To identify which of 11 crystals of four elements had a mean nearest-neighbour distance of 2.39 Å within 0.03 Å, the candidates were calculated individually with PBEsol in VASP 6.6.1.

The table below gives the known mean atomic mass of each candidate.

| candidate | mean atomic mass (u) |
|---|---|
| AlNiRhRu (F-43m) | 72.4 |
| Al2GaInSb4 (I-42m) | 90.7 |
| Zn6P3I2Br (P31m) | 68.2 |
| KSc2AgTe4 (P2/m) | 93.4 |
| Sr2RuSnO6 (P4/mbm) | 49.1 |
| In8Co2AgAu (P422) | 111.8 |
| MnCu2SnS4 (I-42m) | 53.6 |
| Ta2NbWP4 (P3m1) | 95.3 |
| Sn2Pb3Se4S (Cm) | 120.7 |
| Cd2SiSnAs4 (Ama2) | 83.9 |
| La2LuScO6 (R3) | 59.4 |

Earlier work on crystals of four elements had shown a general tendency for a higher mean atomic mass to accompany a larger mean nearest-neighbour distance, and the search followed this tendency.

The first candidate was Sn2Pb3Se4S, whose mean nearest-neighbour distance came out as 2.95 Å. As the value exceeded the target, the next candidate was AlNiRhRu, whose mean atomic mass was lower at 72.4 u. The result was 2.54 Å. By a linear estimate from the two latest results, the target corresponds to a mean atomic mass of about 54.7 u. The closest remaining candidate, MnCu2SnS4 at 53.6 u, yielded 2.31 Å. A linear estimate based on the last two results gave a mean atomic mass of about 60.1 u. The candidate La2LuScO6, with 59.4 u, was closest and resulted in 2.19 Å. Against the expected tendency, La2LuScO6 gave a value further from the target, so the mean atomic mass could not account for everything. To raise the result, a candidate with a higher mean atomic mass was selected, namely Zn6P3I2Br (68.2 u). It gave 2.38 Å. This crystal satisfied the requirement of 2.39 Å, and the search closed after five runs.